## Matching a desired shear modulus within crystals that contain hafnium

A crystal with a shear modulus of 129.5 GPa, within 5.0 GPa, is sought among 12 crystals that contain hafnium. One candidate at a time is calculated with MACE-MPA-0 in MACE. Earlier calculations provide the volume per atom for every candidate. The following table collects these values.

```json
[
  {"candidate": "Hf2ZnCdO6 (R3)", "volume per atom (Å³)": 12.66},
  {"candidate": "Zr2HfCN2 (P-3m1)", "volume per atom (Å³)": 12.29},
  {"candidate": "Zr7HfN8 (C2/m)", "volume per atom (Å³)": 12.17},
  {"candidate": "HfNbSiGeO8 (I-4m2)", "volume per atom (Å³)": 11.33},
  {"candidate": "HfCrCN (P4/mmm)", "volume per atom (Å³)": 10.35},
  {"candidate": "HfCo6Si6 (P6/mmm)", "volume per atom (Å³)": 12.00},
  {"candidate": "HfSiSn2O8 (P-1)", "volume per atom (Å³)": 10.42},
  {"candidate": "HfNbPb2O6 (Fm-3m)", "volume per atom (Å³)": 14.12},
  {"candidate": "ZrHf4N5 (Immm)", "volume per atom (Å³)": 11.77},
  {"candidate": "Hf2TiRuO8 (C222)", "volume per atom (Å³)": 13.22},
  {"candidate": "HfTiN2O (I4mm)", "volume per atom (Å³)": 15.93},
  {"candidate": "ScHfAlGa (Imma)", "volume per atom (Å³)": 18.64}
]
```

Earlier results are available for crystals that contain hafnium. They show that the shear modulus mostly falls as the volume per atom rises, so a larger volume per atom points to a lower shear modulus. This guides the selection.

For HfCrCN, the first candidate, the shear modulus is 157.8 GPa. The value lies above the target. The next choice is ZrHf4N5, with a larger volume per atom of 11.77 Å³. It gives 127.1 GPa. The result agrees with the target of 129.5 GPa within the tolerance. This crystal is the one looked for.